**Search over biaxial strain in the (001) plane for a chosen volume per atom of BaSrRhO4 (I4mm)**

This entry records a search over biaxial strain in the (001) plane for BaSrRhO4 (I4mm). The target is a volume per atom of 15.250 Å³, within 0.050 Å³, and each run is a PET-OMat-S calculation in UPET 0.3.1. The available runs cover -2.4, -1.2, 0, +1.2 and +2.4 % and nothing in between.

Starting at 0 %, I obtain 14.927 Å³. With the value too low, I used what is known from physics: stretching a crystal usually gives it more volume. That pointed me to +2.4 %, and the run gave 15.388 Å³.

A linear estimate gives about +1.7 %. The nearest available setting is +1.2 %, and there the value is 15.155 Å³. The search ends without a match. The target, 15.250 Å³, falls between the results for the neighbouring settings +1.2 % and +2.4 %, and neither of them is close enough. I list +1.2 % as the nearest, with 15.155 Å³. Interpolating linearly between the two, I would expect the target at about +1.7 %.

Below is the full set of runs mentioned above, from first to last.

```
strain (%)  volume per atom (Å³)
0                         14.927
2.4                       15.388
1.2                       15.155
```